**Setting the biaxial strain in the (100) plane for a given strain normal to the plane of Ti2N (I4_1/amd)**

For Ti2N (I4_1/amd), the biaxial strain in the (100) plane is to be found at which the strain normal to the plane comes to 1.13 %, with a tolerance of 0.10 %. The runs are done with PET-MAD-S 1.6 in UPET 0.3.1. No settings other than -2, -1, +1 and +2 % are accessible for the runs.

The first run is made at -1 %, and 0.54 % is obtained.

It is known that a crystal that is stretched in a plane usually gets thinner across it. With the current value too low, the search was therefore moved to -2 %, which gave 1.10 %.

The target of 1.13 % is reached within the tolerance. No further settings were tried.